### Strain along [001] under uniaxial stress and the uniaxial stress of BaGe (Cmcm)

PBE calculations in SIESTA 5.4.2 locate the strain along [001] under uniaxial stress that gives BaGe (Cmcm) a uniaxial stress of 0.543 GPa, within 0.100 GPa. The available runs cover -2, -1, +1 and +2 % and no settings in between.

The first run, at +2 %, gives 1.006 GPa.

The current result is too high, and more stretching needs more tensile stress. The search therefore tries +1 % next and obtains 0.546 GPa. The result lies within the tolerance, which ends the search after two runs.